Searching crystals of space group R3m for a target bulk modulus

Which of 13 crystals of space group R3m has a bulk modulus of 116 GPa, within 4 GPa? We calculated the bulk modulus for one candidate at a time with PBE in SIESTA 5.4.2. The table gives the mean nearest-neighbour distance of each candidate, taken from earlier calculations.

| candidate | mean nearest-neighbour distance (Å) |
|---|---|
| Ti4SeS7 | 2.4084 |
| GaAuSe2 | 2.5220 |
| AlInAs2 | 2.5350 |
| Zn4CdSe4S | 2.4596 |
| Al2PN | 2.0474 |
| ZnCuO2 | 1.9702 |
| MgZnO2 | 1.9990 |
| MgGeN2 | 1.9088 |
| B2PN | 1.6974 |
| CdHgS2 | 2.5878 |
| AlGaSbP | 2.4820 |
| Al2SbAs | 2.5555 |
| VNiF | 2.1907 |

For crystals of space group R3m, earlier results show that a larger mean nearest-neighbour distance mostly goes with a lower bulk modulus. The choice of candidate follows this. Starting with GaAuSe2, we obtain 48 GPa. Since the value falls short, we chose Al2PN, with a smaller mean nearest-neighbour distance of 2.0474 Å, and obtained 108 GPa. Linearly, the target should lie at a mean nearest-neighbour distance of about 1.9841 Å. The nearest remaining crystal is ZnCuO2 (1.9702 Å), which gives 138 GPa. A straight line through the last two results puts the target at a mean nearest-neighbour distance of about 2.0268 Å. Of those left, MgZnO2 comes nearest (1.9990 Å), and it gives 118 GPa. This is the crystal sought, so the search ends here.